Sought: the biaxial strain in the (0001) plane at which NbWTe2Se2 (P3m1) has a volume per atom of 26.2 Å³, within 0.1 Å³. Calculations with optB88-vdW in CP2K. Calculations can be run at -3, -1.5, 0, +1.5 and +3 % and at no other settings.

At 0 % the value is 25.1 Å³. The value so far is too low. Since stretching a crystal usually gives it more volume, the next setting is +1.5 %, which gives 25.6 Å³.

A straight line through the last two results points to about +3.3 %. The nearest setting, +3 %, gives 26.2 Å³. The search is complete after three runs, as this result lies within tolerance.